Goal: find the biaxial strain in the (0001) plane at which the density of Ti3Co3Si2Ge (P-6) reaches 6.471 g/cm³, within 0.010 g/cm³. Calculations with PBEsol in VASP 6.6.1. The grid of settings is fixed at -2, -1, 0, +1 and +2 %, so every run has to use one of these.

The starting run, at +1 %, yields 6.412 g/cm³.

As stretching a crystal usually lowers its density, a value that is too low calls for a step toward −1 %. That run gives 6.539 g/cm³.

Straight-line estimate: +0.1 %. Next run at 0 %, the nearest available, returns 6.472 g/cm³.

Done: 6.472 g/cm³ at 0 %. Three runs in all.